The aim is to find the biaxial strain in the (0001) plane at which the strain normal to the plane of Y2Ni2BiSb (R3m) reaches 2.543 %, within 0.200 %. This is determined by calculations with PBEsol in VASP. Runs can be performed at -3, -1.5, +1.5 and +3 %, and at no other setting.

Starting at +3 %, the calculation returns −2.116 %.

It is known that a crystal that is stretched in a plane usually gets thinner across it. As the value was too low, the search moved to −1.5 %, and the result was 1.212 %.

Linear estimation from the last two runs places the target near −3.3 %. The closest available setting, −3 %, gives 2.602 %.

The result agrees with the target of 2.543 % within the tolerance, so no further runs were made.